Using HSE06 in the unnamed plane-wave code, we search for the pressure that gives NbAu2 (P6/mmm) a density of 16.7 g/cm³, within a tolerance of 0.1 g/cm³. Keep in mind that the runs are limited to 0, 4, 8 and 12 GPa.

The first run, at 0 GPa, gives 15.8 g/cm³. We are too low at the moment. Recall that pressure raises the density. Following that, we try 8 GPa next, which gives 16.4 g/cm³. A straight line through the last two runs reaches the target at about 12.0 GPa. The nearest available setting is 12 GPa, and it gives 16.7 g/cm³. This is within the tolerance, and no further runs are needed.